# Biaxial strain in its plane needed to reach a target maximum zone-centre phonon frequency without LO shift for Al2SeS (single layer)

Using VASP 6.6.1 with PBE, we look for the biaxial strain in its plane at which the maximum zone-centre phonon frequency without LO shift of Al2SeS (single layer) comes to 476.8 cm⁻¹, to within 1.0 cm⁻¹. Sampling is restricted to -2, -1, 0, +1 and +2 %, with nothing in between.

First run: 0 %, giving 465.6 cm⁻¹. One point cannot show which way raises the value, so a second run is made at +1 %: 460.1 cm⁻¹. Drawing a straight line through the last two points puts the target near -2.0 %, so -2 % comes next and gives 476.9 cm⁻¹. This falls within the tolerance, so the search for 476.8 cm⁻¹ ends with three runs.